The aim is to find the thickness of a film with (100) faces at which the mean nearest-neighbour distance of CaLi2GeO4 (I-42m) reaches 1.8727 Å, within 0.0008 Å. This is determined by calculations with PBEsol in VASP. The runs are restricted to the settings 5.1, 7.7, 10.3 and 12.8 Å.

The first run, at 7.7 Å, gave 1.8686 Å. Being below the target, this value calls for a second run to show which way to go. At 10.3 Å, 1.8727 Å was obtained. The target of 1.8727 Å is thereby met within the tolerance, and the search was stopped.